Finding the biaxial strain in the (0001) plane that gives ReW3Se4S4 (P3m1) the wanted volume per atom

I looked for the biaxial strain in the (0001) plane at which ReW3Se4S4 (P3m1) has a volume per atom of 18.662 Å³, within 0.050 Å³. The runs used PBE+D3(BJ) in GPAW. The calculations can only be done at -2, -1, 0, +1 and +2 %, so those are the values to pick from.

The first run, at 0 %, gave 18.412 Å³. So far the value is too low. Since stretching a crystal usually gives it more volume, the next setting should be +2 %. It gives 18.931 Å³.

Drawing a straight line through the last two points gives about +1.0 %. The closest I could run was +1 %, which gave 18.668 Å³. So +1 % does it, with 18.668 Å³. In total I needed three runs.